# Which thickness of a film with (100) faces brings CdSn4Se5 (I4/m) to the wanted mean nearest-neighbour distance

At which thickness of a film with (100) faces does CdSn4Se5 (I4/m) reach a mean nearest-neighbour distance of 2.7558 Å, within 0.0020 Å? I worked this out with PBEsol calculations in the unnamed code. The setup allows runs at 4.7, 9.3, 14 and 18.6 Å, but not at any other setting.

I started at 14 Å, which gave 2.7630 Å.

Since the value was too high and a single run gives no direction, I tried 4.7 Å next and got 2.7451 Å.

The results at 4.7 Å and 14 Å bracket the target, so 9.3 Å came next. That gave 2.7553 Å.

Since that falls inside the tolerance, no further runs were needed. In total it took three runs.